# Reaching a target volume per atom in CuRh2O4 (spinel) by adjusting the strain along [110] under uniaxial stress

Which strain along [110] under uniaxial stress gives CuRh2O4 (spinel) a volume per atom of 11.315 Å³, within 0.004 Å³? Calculations with PET-OMat-S, carried out in UPET 0.3.1, settle this. No settings other than -1.5, -0.75, 0, +0.75 and +1.5 % can be run.

The initial run is made at 0 % and gives 11.271 Å³. The value so far is too low. It is known that stretching a crystal usually gives it more volume. The next run therefore uses +0.75 %, which gives 11.291 Å³. A straight line through the last two runs reaches the target at about +1.65 %. The nearest available setting is +1.5 %, which gives 11.313 Å³. This lies within the tolerance of the target, and the search ends.

The complete sequence of runs is given in the table that follows.

```json
[
  {"strain (%)": 0, "volume per atom (Å³)": 11.271},
  {"strain (%)": 0.75, "volume per atom (Å³)": 11.291},
  {"strain (%)": 1.5, "volume per atom (Å³)": 11.313}
]
```